At what biaxial strain in the (010) plane does the density of TiTaRe2 (Pmmm) reach 16.456 g/cm³, to within 0.030 g/cm³? We answer this with PBEsol calculations in GPAW. Since calculations could be done at -1, 0, +1 and +2 % only, the question must be answered among these values.

A first calculation at 0 % yields 16.274 g/cm³. At present the result is too low. We know that stretching a crystal usually lowers its density, and this points towards -1 %. That setting gives 16.460 g/cm³. Since this is within the tolerance of the target value, the search is complete after two runs.